### Target band gap of CaS (rock salt): search over pressure

The pressure at which the band gap of CaS (rock salt) comes to 2.084 eV, within 0.007 eV, is sought. Calculations were performed with PBEsol+D3 in SIESTA. No settings other than 0, 1, 2 and 3 GPa were considered in the calculations.

A first run is made at 0 GPa. It gives 2.129 eV. The extreme setting used first gave too high a value. Consequently, only the settings on one side were left to be tried, and the run with 1 GPa followed, yielding 2.084 eV. The deviation from the target is within the tolerance. The search was therefore closed.